We seek, among 12 crystals of space group Fm-3m, one with a transverse speed of sound of 2.55 km/s (tolerance 0.10 km/s). Candidates are calculated one by one with PBEsol in VASP.

For reference, earlier calculations provide the mean nearest-neighbour distance of every candidate:

| candidate | mean nearest-neighbour distance (Å) |
|---|---|
| Mg2Sc6O | 2.43 |
| TiSiPb2O6 | 2.01 |
| Ba2SrSO6 | 2.00 |
| NaLiTa2O6 | 2.13 |
| HfTaIr6 | 2.76 |
| LiAg7 | 2.85 |
| Ba2TiMnO6 | 2.10 |
| Cs2MnCl6 | 2.56 |
| K2NaInF6 | 2.28 |
| Ba3Li | 3.97 |
| Sr2ZrTiO6 | 2.14 |
| Ba2NiMoO6 | 2.12 |

We are guided by earlier results for crystals of space group Fm-3m: where the mean nearest-neighbour distance is larger, the transverse speed of sound is mostly lower.

1. The first candidate is Ba2NiMoO6. Its transverse speed of sound comes out at 3.30 km/s.
2. Too high, so Cs2MnCl6 is tried next, with its larger mean nearest-neighbour distance of 2.56 Å. Result: 1.39 km/s.
3. The linear estimate for the mean nearest-neighbour distance is about 2.29 Å. The nearest candidate left is K2NaInF6 (2.28 Å), giving 2.56 km/s.

That is close enough to the target, so this crystal is the answer.